Which of 16 crystals that contain gallium has a band gap of 1.6 eV, within 0.1 eV? We calculate the band gap with DD-r2SCANH in the unnamed plane-wave code, one candidate at a time. We take the crystal structures from relaxations carried out beforehand with r2SCAN. The table below gives the known mean atomic mass of each candidate.

| candidate | structure | mean atomic mass (u) |
|---|---|---|
| AlGa4As5 | R3m | 68.0 |
| AlGa4N5 | R3m | 37.6 |
| AlGa2InP4 | Amm2 | 50.6 |
| Al2Ga3N5 | R3m | 33.3 |
| Al2Ga3As5 | R3m | 63.8 |
| AlGa2InAs4 | Amm2 | 72.6 |
| Al2Ga3Sb5 | R3m | 87.2 |
| GaN | wurtzite | 41.9 |
| AlGa4P5 | I-4m2 | 46.1 |
| AgGaS2 | I-42d | 60.4 |
| GaN | rock salt | 41.9 |
| GaN | zinc blende | 41.9 |
| AlGa2InSb4 | Amm2 | 96.0 |
| AlGa4N5 | I-4m2 | 37.6 |
| AlGa4Sb5 | R3m | 91.5 |
| GaAg2BS4 | I-4 | 53.1 |

The choice of the next candidate follows a trend seen in earlier results for crystals that contain gallium: a higher mean atomic mass mostly comes with a smaller band gap.

The first candidate is GaAg2BS4, and its band gap comes out as 3.1 eV. This result is too high, so we turn to a crystal with a higher mean atomic mass: Al2Ga3Sb5, whose mean atomic mass is 87.2 u. It gives 0.9 eV. A linear estimate from the last two results places the target near a mean atomic mass of 76.3 u. We take AlGa2InAs4, the closest of those left at 72.6 u, and obtain 1.3 eV. From a linear estimate through the last two points, the target requires a mean atomic mass near 61.6 u. The nearest remaining candidate is AgGaS2, at 60.4 u, which gives 2.6 eV. The last two results, joined by a straight line, point to a mean atomic mass of about 69.8 u. Of the candidates left, AlGa4As5 (68.0 u) comes closest, and its calculation returns 1.6 eV. This crystal matches the target 1.6 eV and ends the search after five runs.